Among 9 crystals of three elements, one with a formation energy of -2.6186 eV/atom, within 0.1000 eV/atom, is sought. Each candidate gets a separate SevenNet-l3i5 calculation in SevenNet.

Earlier calculations give the mean nearest-neighbour distance of each candidate:

```
candidate  structure  mean nearest-neighbour distance (Å)
Ge2SnTe3       P-3m1                                 3.05
MgFeB4        P6/mmm                                 1.93
ZnSnO3           R-3                                 2.06
KTaO3           C2/m                                 2.08
ZnGeP2         I-42d                                 2.36
CuAgSn3         P3m1                                 2.80
SrScIr4        F-43m                                 2.82
Ge3Sn3As8         R3                                 2.56
LiAlO2          Cmmm                                 1.83
```

Within crystals of three elements, earlier results indicate that the formation energy is mostly higher where the mean nearest-neighbour distance is larger. This guides which candidate comes next. For SrScIr4, the first candidate, the formation energy comes out as -0.4733 eV/atom. Too high, so the search moves to a smaller mean nearest-neighbour distance and takes MgFeB4 (1.93 Å), which yields -0.2111 eV/atom. For MgFeB4, the result moved away from the target. The mean nearest-neighbour distance is only a rough guide, and another candidate comes next. A smaller mean nearest-neighbour distance should lower the result, so LiAlO2 (1.83 Å) follows and gives -2.6769 eV/atom. That matches the target of -2.6186 eV/atom, so this is the crystal sought. The search ends after three runs.